**Share of Sn replaced by Hf as a control on the density of SiGeSn2O8 (Immm)**

The task was to find the share of Sn replaced by Hf that brought the density of SiGeSn2O8 (Immm) to 6.708 g/cm³, within 0.080 g/cm³. Calculations were done with PBE in CP2K. Runs were possible only at 0, 25, 50, 75 and 100 %.

The first run, at 75 %, gave 7.127 g/cm³. As the value was too high and the direction unclear, we made a second run at 25 %. The result was 6.343 g/cm³.

A linear estimate from the last two runs put the target near 48 %, so we ran at 50 %, the closest setting available. It gave 6.733 g/cm³. This was within the tolerance, and the search ended after three runs.

All runs are collected in the following table in the order they were carried out.

| share replaced (%) | density (g/cm³) |
|---|---|
| 75 | 7.127 |
| 25 | 6.343 |
| 50 | 6.733 |